Crystals that contain manganese: selection by maximum atomic spin moment

Which of 10 crystals that contain manganese has a maximum atomic spin moment of 1.914 μB, within 0.090 μB? The maximum atomic spin moment is calculated for one candidate at a time with WC in SIESTA.

The following table gives, for each candidate, the volume per atom as found in earlier calculations.

| candidate | volume per atom (Å³) |
|---|---|
| Mn4Sn2CN (P-3m1) | 12.470 |
| MnFe2Ni8Pd (Pmmm) | 11.116 |
| MnFeCo3Pt3 (R-3m) | 12.881 |
| MnS (R-3m) | 16.218 |
| Mn3Ge (Cu3Au type) | 11.776 |
| Mn3CoB4 (Pm) | 8.063 |
| Mn3Zn4Cu (Cmmm) | 12.621 |
| MnFePt2 (I-4m2) | 13.857 |
| MnCu2SnS4 (I-42m) | 20.026 |
| MgMn4O8 (R-3m) | 10.406 |

Within crystals that contain manganese, earlier work shows that a larger maximum atomic spin moment is mostly found together with a larger volume per atom, and candidates are chosen accordingly.

1. Starting with MnS, one obtains 4.102 μB.
2. With the result above the target, Mn3CoB4 follows, having a volume per atom of 8.063 Å³, which is smaller. Its result is 1.911 μB.

As the value meets the target of 1.914 μB within the tolerance, the search ends with this crystal.